# Finding the pressure that gives B2SbAs (P-4m2) the wanted volume per atom

This memo records a search for the pressure at which B2SbAs (P-4m2) reaches a volume per atom of 15.89 Å³, give or take 0.06 Å³. All runs use r2SCAN in VASP. For this check, calculations are possible at 0, 4, 8 and 12 GPa only, and I cannot add intermediate settings.

At 8 GPa the result is 14.97 Å³. The value so far is too low. Since pressure lowers the volume per atom, I moved to 4 GPa, which gave 15.39 Å³.

The straight line through the last two results meets the target at about -0.8 GPa. At 0 GPa, the closest setting, the result is 15.88 Å³. The result is within tolerance of the target, so no further runs are needed. Total: three runs.